### Matching a target elastic constant C11 within a set of crystals of four elements

The task is to identify which of 10 crystals of four elements has an elastic constant C11 of 231.5 GPa, within 6.0 GPa. The elastic constant C11 is calculated with PET-OMAD-S in UPET 0.3.1, one candidate at a time. The mean nearest-neighbour distance of each candidate is known from earlier calculations and is listed below.

| candidate | structure | mean nearest-neighbour distance (Å) |
|---|---|---|
| NaMoSO | R3m | 2.263 |
| HfZnCu2Se4 | I-4 | 2.418 |
| TaNb2VC4 | I-4m2 | 2.167 |
| MgAg2SnS4 | I-4 | 2.447 |
| Na2Zn2SiSe | P4mm | 2.674 |
| Ga3SbAsP | P3m1 | 2.433 |
| MgScSe2I | I-4m2 | 2.648 |
| ZnInAsTe | R3m | 2.534 |
| Al2B6AsP7 | P3m1 | 2.033 |
| NaSc2AgTe4 | P4/mmm | 2.916 |

Among crystals of four elements, a larger mean nearest-neighbour distance has in earlier results mostly gone with a lower elastic constant C11, and the selection is guided accordingly. Starting with MgScSe2I, one obtains an elastic constant C11 of 50.6 GPa. Since the result is too low, the search moves to a smaller mean nearest-neighbour distance. The candidate HfZnCu2Se4, whose mean nearest-neighbour distance is 2.418 Å, gives 81.3 GPa. As the result falls short of the target, the next candidate should have a smaller mean nearest-neighbour distance. TaNb2VC4, at 2.167 Å, is chosen and yields 584.9 GPa. A linear estimate from the last two results places the target near a mean nearest-neighbour distance of 2.343 Å. The nearest remaining candidate is NaMoSO, with 2.263 Å, which yields 182.0 GPa. The screening stops here without a result. Taken together, the computed values and the selection rule indicate a mean nearest-neighbour distance between 2.167 Å and 2.263 Å for the wanted crystal, and none of the candidates still untried lies in that range. The value closest to the target of 231.5 GPa was 182.0 GPa, obtained for NaMoSO.